Search over pressure for a prescribed mean nearest-neighbour distance in SnGeSiC (Pmm2)

Target: a mean nearest-neighbour distance of 2.084 Å (tolerance 0.004 Å) for SnGeSiC (Pmm2), adjusted through the pressure. Method: r2SCAN, VASP. Calculations are available only at 0, 4, 8, 12 and 16 GPa.

The first run, at 0 GPa, gives 2.118 Å.

The value obtained so far is too high, and pressure usually brings the atoms closer together. The search therefore moved to 8 GPa, where the result is 2.073 Å.

With the target between the values at 0 GPa and 8 GPa, the next setting is 4 GPa. The result is 2.094 Å.

Between the adjacent settings 4 GPa and 8 GPa the result passes the target of 2.084 Å, but at neither setting is it within the tolerance. The best available setting is 4 GPa (2.094 Å). Interpolating linearly gives approximately 5.9 GPa.

The complete set of runs, in the order performed, is given in the following table.

```
pressure (GPa)	mean nearest-neighbour distance (Å)
0	2.118
8	2.073
4	2.094
```